Which of 12 films with (010) faces that contain cobalt has a density of states near the Fermi level of 0.945 states/eV per atom, within 0.040 states/eV per atom? I worked through them one at a time with PBEsol calculations in the unnamed plane-wave code.

Earlier calculations give the mean nearest-neighbour distance of each candidate, listed in the table below.

| candidate | crystal structure | film | mean nearest-neighbour distance (Å) |
|---|---|---|---|
| Co3Te4Se2(010) | – | 9 Å, Se at the surface | 2.431 |
| Fe3Co5Ni5Ru2(010) | – | 9 Å, Ru at the surface | 2.430 |
| FeCo(010) | Imma | 4.0 Å | 2.327 |
| CoNiSi2(010) | Pmc2_1 | 11.5 Å | 2.234 |
| CoPtSi2(010) | – | 12 Å, Pt at the surface | 2.278 |
| CoNi2PtSi4(010) | – | 12 Å, Pt at the surface | 2.280 |
| Fe5CoNi2(010) | Cmm2 | 7.7 Å | 2.391 |
| FeCoRu(010) | – | 8 Å, Ru at the surface | 2.404 |
| CoTe2(010) | – | 9 Å, Te at the surface | 2.471 |
| Al6CoNiRu4(010) | Cmmm | 6.2 Å | 2.507 |
| VCo2WSi2(010) | Pmc2_1 | 20.4 Å | 2.318 |
| CoCuSi2(010) | Pmc2_1 | 16.9 Å | 2.281 |

Among films with (010) faces that contain cobalt, a larger mean nearest-neighbour distance has mostly gone with a higher density of states near the Fermi level in earlier results. I relied on that when picking candidates. The first run, on CoNi2PtSi4(010), gives 0.441 states/eV per atom. To bring the value up, FeCoRu(010) is chosen for its larger mean nearest-neighbour distance (2.404 Å). Result: 1.309 states/eV per atom. Fitting a straight line to the last two results, the target should be at a mean nearest-neighbour distance of roughly 2.352 Å. The closest remaining candidate is FeCo(010) (2.327 Å), which gives 0.920 states/eV per atom. This crystal is the one I was searching for.